Among 14 crystals that contain lithium, we want one with a formation energy of -1.2098 eV/atom, give or take 0.0700 eV/atom. The calculations use PBEsol in the unnamed code and treat one candidate per run. The following table gives the mean nearest-neighbour distance for each candidate, as obtained in earlier calculations.

| candidate | structure | mean nearest-neighbour distance (Å) |
|---|---|---|
| LiBiSe3 | R-3c | 2.53 |
| Li2VO2F | C2/m | 1.98 |
| LiAgGe | P6_3/mmc | 2.67 |
| LiInTe2 | R-3m | 2.97 |
| LiCuS | P-42m | 2.37 |
| LiCuBrCl | P3m1 | 2.36 |
| Li2GaBO4 | C2/m | 1.62 |
| NaLiSe2 | P-3m1 | 2.65 |
| LiMgAuSn | F-43m | 2.86 |
| LiFe6Ge4 | R-3m | 2.42 |
| Li2ZnSiSe2S2 | C2 | 2.26 |
| NaLi3AgBr2Cl3 | Imm2 | 2.63 |
| Li5BrCl4 | I4/mmm | 2.51 |
| LiSiPb | P6_3/mmc | 2.88 |

To choose the next candidate, the workflow relies on earlier results for crystals that contain lithium: in these, a larger mean nearest-neighbour distance mostly comes with a higher formation energy.

1. For the first candidate, LiSiPb, the calculation gives 0.0908 eV/atom.
2. The result is above the target. We move to a crystal with a smaller mean nearest-neighbour distance, Li2ZnSiSe2S2 at 2.26 Å, and obtain -0.9135 eV/atom.
3. Fitting a straight line to the last two results places the target at a mean nearest-neighbour distance of about 2.08 Å. Li2VO2F, at 1.98 Å, is the closest of those left, and its result is -2.5110 eV/atom.

At this point the search has run out of useful candidates. Based on what we have computed and on the rule we followed, the wanted crystal should have its mean nearest-neighbour distance somewhere between 1.98 Å and 2.26 Å. None of the remaining candidates does. The closest we came was Li2ZnSiSe2S2, with -0.9135 eV/atom.